Which of 8 crystals of space group R-3c that contain copper has an elastic constant C44 of 27.7 GPa, within 2.0 GPa? We calculate the elastic constant C44 with MACE-MPA-0 in MACE 0.3.16, one candidate after another.

The following table shows the mean nearest-neighbour distance of each candidate, taken from earlier calculations.

```
candidate  mean nearest-neighbour distance (Å)
Al5Cu                                    2.768
NbCu5                                    2.595
CuBiO3                                   1.943
NbCuO3                                   2.010
Cu5Mo                                    2.571
TaCu5                                    2.587
Cu5W                                     2.578
TaCuO3                                   2.021
```

Among crystals of space group R-3c that contain copper, a larger mean nearest-neighbour distance mostly goes with a lower elastic constant C44, according to earlier results. The search uses this to pick the next candidate.

We begin with Cu5Mo, which gives 36.1 GPa. This is too high, so we turn to a crystal with a larger mean nearest-neighbour distance: Al5Cu, with 2.768 Å, which gives 13.5 GPa. Drawing a straight line through the two latest results, we expect the target at a mean nearest-neighbour distance of about 2.644 Å. We take NbCu5, at 2.595 Å the closest left, and obtain 27.0 GPa. The value lies within the tolerance, so this is the crystal in question and no further candidates need checking.